## Searching among crystals of space group R-3m for a target maximum zone-centre phonon frequency without LO shift

We have 14 crystals of space group R-3m and want one with a maximum zone-centre phonon frequency without LO shift of 273.10 cm⁻¹, give or take 20.00 cm⁻¹. The maximum zone-centre phonon frequency without LO shift is obtained from PET-OMAD-S calculations in UPET 0.3.1, for one candidate after another. Earlier calculations give the following values of bulk modulus for the candidates.

```
candidate,bulk modulus (GPa)
GaAuO2,166.67
Ti3SiS8,51.99
MgCdSe2,65.71
TiMoN2,295.92
YSc4N5,194.41
IrPb,141.07
LiCoSe2,58.78
CsScSe2,41.76
LiBiTe2,30.73
V2AlC,161.65
Na4TlBrCl4,22.69
CsYSe2,37.49
Al2AsP,92.35
CsLaSe2,32.30
```

Among crystals of space group R-3m, a higher bulk modulus has mostly gone together with a higher maximum zone-centre phonon frequency without LO shift in earlier results, and we use this to choose.

We start with LiBiTe2, whose maximum zone-centre phonon frequency without LO shift comes out as 212.04 cm⁻¹. Too low. The next candidate, Ti3SiS8, has a higher bulk modulus (51.99 GPa) and gives 399.51 cm⁻¹. A straight line through the last two results puts the target at a bulk modulus of about 37.65 GPa. Of the candidates left, CsYSe2 comes nearest (37.49 GPa), and it gives 207.11 cm⁻¹. The result lies below the target. We therefore move to CsScSe2, with a higher bulk modulus of 41.76 GPa, and obtain 268.79 cm⁻¹. That matches 273.10 cm⁻¹ within the tolerance, so this crystal is the one sought, found after four runs.